The aim is to find the shear strain between [110] and [001] at which the mean nearest-neighbour distance of Ba2NiWO6 (Fm-3m) equals 2.1198 Å, within a tolerance of 0.0007 Å. The calculations use PBEsol in Quantum ESPRESSO 7.5. The set of settings at which calculations were possible is limited to 0, +2.25, +4.5 and +6.75 %.

At +2.25 %, the initial run yields 2.1248 Å. The value lies above the target. To establish the direction in which to proceed, a second run is made at 0 %, with the result 2.1294 Å. On a linear estimate from the last two points, the target should be reached at roughly +4.7 %. At +4.5 %, the nearest setting available, the calculation gives 2.1201 Å. With this result inside the tolerance, the search is complete after three runs.